Screening crystals of space group P4/nmm for a target product of resistivity and mean free path

Using VASP 6.6.1 with PBEsol, we calculate the product of resistivity and mean free path of 14 crystals of space group P4/nmm, one at a time, until one reaches 9.233 ×10⁻¹⁶ Ω m² within 0.400 ×10⁻¹⁶ Ω m². The table below lists the volume per atom for every candidate, taken from earlier calculations.

```
candidate	volume per atom (Å³)
NiCu	10.8
TiTaN	12.4
AgPd	15.5
TaNi	14.1
MgAlSi	17.8
HfTiGe	17.8
TaPt	16.4
LiTi	18.0
NbV	15.2
AuRh	15.3
YTiGe	20.3
TaPd	16.1
CrFe	10.9
AlCu2	13.2
```

For crystals of space group P4/nmm, earlier results suggest that the product of resistivity and mean free path is mostly larger where the volume per atom is larger, and the search follows this trend.

Starting with AlCu2, we obtain a product of resistivity and mean free path of 6.458 ×10⁻¹⁶ Ω m².

Since the value falls short, we try NbV, whose volume per atom is larger at 15.2 Å³. It gives 4.465 ×10⁻¹⁶ Ω m².

Against expectation, NbV moved the result away from the target. The volume per atom is clearly only part of the picture, and we continue. Since the value falls short, we try LiTi, whose volume per atom is larger at 18.0 Å³. It gives 11.800 ×10⁻¹⁶ Ω m².

A straight line through the last two results puts the target at a volume per atom of about 17.0 Å³. The closest remaining candidate is TaPt (16.4 Å³), which gives 12.222 ×10⁻¹⁶ Ω m².

The result for TaPt moved away from the target, against the rule of thumb, so the volume per atom is not all that counts. We continue the search. To bring the value down, the search moves to a smaller volume per atom and takes AuRh (15.3 Å³), which gives 9.158 ×10⁻¹⁶ Ω m².

This crystal fits the search, and no further candidates need to be checked.